### Which of the crystals of space group Imm2 that contain nitrogen has the wanted bulk modulus

Which of 9 crystals of space group Imm2 that contain nitrogen has a bulk modulus of 253 GPa, within 7 GPa? The bulk modulus is calculated for one candidate at a time, with MACE-MPA-0 in MACE.

We start from known values of the formation energy. Earlier calculations give them for all candidates, as listed below.

```
candidate    formation energy (eV/atom)
In3SbN2                          0.1434
Ge3Sn3N8                         0.1014
HfTi3NbN5                       -1.6222
ZrHfTi2NbN5                     -1.6004
AlGa2As2N                       -0.3859
Hf2Ti2NbN5                      -1.6250
Ga8As2PN5                       -0.1584
Ga5P3N2                         -0.2964
TiTaN2                          -1.2828
```

Earlier results for crystals of space group Imm2 that contain nitrogen show a trend. Those with a higher formation energy mostly have a lower bulk modulus. We use this to guide the choice. We start with Hf2Ti2NbN5, which gives 262 GPa. The result is above the target. The next choice is HfTi3NbN5, with a higher formation energy of -1.6222 eV/atom. It gives 256 GPa. The value fits the target within the tolerance. The search ends after two runs.